# The minimum direct gap of crystals that contain zinc and the search for a wanted value

The target is a minimum direct gap of 1.06 eV, with a tolerance of 0.09 eV, and the candidates are 10 crystals that contain zinc. Their minimum direct gap is calculated one by one with r2SCAN+D3(BJ) in VASP. The geometries were taken from an earlier relaxation with PBEsol.

The mean atomic mass of every candidate is already known and is listed in the following table.

| candidate | structure | mean atomic mass (u) |
|---|---|---|
| ZnCdSe2 | R3m | 83.9 |
| ZnCu2SiTe4 | I-42m | 91.4 |
| MgZnSe2 | R3m | 61.9 |
| Mg2Zn3O5 | Imm2 | 32.5 |
| Mg6ZnO7 | C2/m | 23.1 |
| Zn3HgSe4 | Pm | 89.1 |
| ZnGe2SnN4 | Cm | 48.2 |
| K4ZnP2 | R-3m | 40.5 |
| ZnCdO2 | P-4m2 | 52.4 |
| NaZnHBr2 | Pmmm | 49.8 |

Among crystals that contain zinc, earlier results show that those with a higher mean atomic mass mostly have a smaller minimum direct gap. This trend guided the choice of candidates.

1. For NaZnHBr2, the first candidate, the minimum direct gap is 2.96 eV.
2. This is too high, so a crystal with a higher mean atomic mass is tried next: ZnCdSe2, whose mean atomic mass is 83.9 u. It gives 1.24 eV.
3. By a linear estimate from the last two runs, the target lies at a mean atomic mass of about 87.5 u. The calculation for the nearest remaining candidate, Zn3HgSe4 with 89.1 u, gives 1.00 eV.

This value meets the target within the tolerance, so this crystal is the one being looked for.